Locating the biaxial strain in the (0001) plane at which Ga3InSb2As2 (P3m1) reaches the wanted density

At which biaxial strain in the (0001) plane does the density of Ga3InSb2As2 (P3m1) come to 5.072 g/cm³, within 0.010 g/cm³? We answer this with PW91 runs in VASP. We can run the calculations only at 0, +0.8, +1.6 and +2.4 %.

First run at 0 %: 5.245 g/cm³. So far the value is too high, and stretching a crystal usually lowers its density. This points to +0.8 % as the next setting. It gives 5.178 g/cm³.

We fit a straight line to the last two runs, which hits the target near +2.07 %. The run at +2.4 %, closest to that, gives 5.048 g/cm³. The target lies between the results at +0.8 % and +2.4 %, so we run next at +1.6 %, between them. It gives 5.112 g/cm³. The target of 5.072 g/cm³ lies between the results for +1.6 % and +2.4 %, which are neighbouring settings, but neither result falls within the tolerance. The closest is +2.4 %, with 5.048 g/cm³. A straight line between the two results reaches the target at about +2.10 %. The search ends without a match.